Finding the strain along [001] under uniaxial stress that gives TiN (rock salt) a wanted density

For TiN (rock salt), we look for the strain along [001] under uniaxial stress that brings the density to 5.311 g/cm³, within 0.007 g/cm³. Each setting is calculated with PBE, using CP2K. The available settings are -2, -1, 0, +1 and +2 %. Runs at other values are not possible.

A first calculation at 0 % gives 5.361 g/cm³. The value so far is too high. Since stretching a crystal usually lowers its density, the next setting should lie on the side that corrects this, so the next run uses +2 %. It gives 5.293 g/cm³. The target lies between the results at 0 % and +2 %, so the next run is at +1 %, between them. It gives 5.327 g/cm³. The best that the available settings offer is +1 %, with 5.327 g/cm³, and that is still outside the tolerance. The target 5.311 g/cm³ lies between the results for the neighbouring settings +1 % and +2 %. A straight line through those two results crosses the target at about +1.5 %.